Question: which of 13 crystals that contain gallium has an estimated Vickers hardness of 5.7 GPa, within 0.3 GPa? The estimated Vickers hardness is calculated with PET-OMAD-S in UPET 0.3.1, one candidate at a time.

Earlier calculations give the formation energy of each candidate:

\begin{tabular}{lrr}
\hline
candidate & structure & formation energy (eV/atom) \\
\hline
Ga5InSb2As4 & Pm & -0.20 \\
Al3Ga2In2Sb7 & I-4m2 & -0.10 \\
Al3Ga2BN6 & P3m1 & -0.99 \\
Ga2InAs3 & Imm2 & -0.26 \\
GaIn5As6 & P31m & -0.21 \\
AlGaSbAs & Pmm2 & -0.22 \\
Al3GaInSb5 & Cm & -0.10 \\
AlGa2InAs2N2 & Cm & -0.25 \\
Ga4SbAsP2 & Cm & -0.27 \\
Al3Ga2InSb6 & P1 & -0.10 \\
Ga3AsP2 & Imm2 & -0.37 \\
Al2GaB5N8 & Pm & -0.96 \\
AlGa3P4 & P-43m & -0.44 \\
\hline
\end{tabular}

In crystals that contain gallium, the estimated Vickers hardness is mostly lower where the formation energy is higher. Earlier results show this, and we use it to choose.

The first candidate is Al3Ga2InSb6. Its estimated Vickers hardness comes out at 3.8 GPa. The result is below the target. So the next pick is Ga5InSb2As4, with a lower formation energy of −0.20 eV/atom. It gives 4.5 GPa. A straight line through the last two results puts the target at a formation energy of about −0.37 eV/atom. Of the candidates left, Ga3AsP2 comes nearest, at −0.37 eV/atom. It gives 6.4 GPa. By a linear estimate the target lies at a formation energy near −0.31 eV/atom. Among those left, Ga4SbAsP2 is closest (−0.27 eV/atom). Its result: 5.7 GPa. The result is within the tolerance. The search ends with this crystal.